The target is a volume per atom of 28.46 Å³ for In2SbCl (Pmn2_1), with a tolerance of 0.03 Å³. We vary the strain along [010] under uniaxial stress and calculate each setting with PBEsol in VASP. The choice is limited to -2, -1, 0, +1 and +2 %. Runs at other settings are not possible.

Our starting point is 0 %, which gives 28.74 Å³. The result so far is too high, and stretching a crystal usually gives it more volume. On that basis the search continues with -1 %, which returns 28.61 Å³. A linear estimate from the last two runs puts the target near -2.2 %. We run at -2 %, the closest setting available, and get 28.48 Å³. At -2 % we obtain 28.48 Å³, close enough to 28.46 Å³. That ends the search after three runs.